A wanted lattice parameter a for ZrTiPd2Sn2 (P-4m2), reached by changing the pressure

At which pressure does the lattice parameter a of ZrTiPd2Sn2 (P-4m2) come to 4.3580 Å? The tolerance is 0.0030 Å. Runs are done with PBEsol in Quantum ESPRESSO 7.5. The choice is limited to 0, 2, 4 and 6 GPa. Runs at other settings are not possible.

The search starts at 6 GPa, which gives 4.3401 Å.

Current value: too low. Since pressure usually shortens the lattice parameters, the search moves toward 4 GPa. The run at 4 GPa gives 4.3584 Å.

The target was 4.3580 Å. This result is within the tolerance. No further runs are needed.

Interpolation between the runs puts exactly 4.3580 Å at about 4.04 GPa.